We want the strain along [0001] under uniaxial stress at which Ti2Ta2NbC5 (R3m) has a density of 9.64 g/cm³, within 0.01 g/cm³. The calculations for this are done with PBEsol in VASP 6.6.1. One practical point before we go on: calculations can be done only at -3, -2, -1 and 0 %.

The first run, at 0 %, gives 9.59 g/cm³. The value so far is too low. Since stretching a crystal usually lowers its density, the next run uses −1 %, and it gives 9.64 g/cm³. That is close enough to the target of 9.64 g/cm³, so the search stops here after two runs.